Selecting among crystals of space group Immm that contain silicon by density of states near the Fermi level

Which of 11 crystals of space group Immm that contain silicon has a density of states near the Fermi level of 0.59 states/eV per atom, within 0.01 states/eV per atom? Calculations in CP2K with PBE answer this, one candidate after another. Earlier calculations give the mean nearest-neighbour distance of each candidate. The table lists them.

| candidate | mean nearest-neighbour distance (Å) |
|---|---|
| Ti2NiSi6 | 2.48 |
| ZrTaSi2 | 2.65 |
| TaNbSi2 | 2.60 |
| Ni2RuSi6 | 2.37 |
| CoPt2Si6 | 2.37 |
| CoPd2Si6 | 2.37 |
| NiRu2Si6 | 2.35 |
| TaVSi2 | 2.52 |
| NiPd2Si6 | 2.40 |
| HfTaSi2 | 2.64 |
| HfSi2 | 2.69 |

We use a rule from earlier results for crystals of space group Immm that contain silicon. In these crystals, the density of states near the Fermi level mostly rises with the mean nearest-neighbour distance. So a larger mean nearest-neighbour distance points to a higher density of states near the Fermi level.

The search begins with NiRu2Si6, which gives 0.37 states/eV per atom. Since the result is too low, the next candidate has a larger mean nearest-neighbour distance. It is TaVSi2, whose mean nearest-neighbour distance is 2.52 Å. The calculation gives 0.59 states/eV per atom. This is within the tolerance of the target. This crystal is the one we were looking for.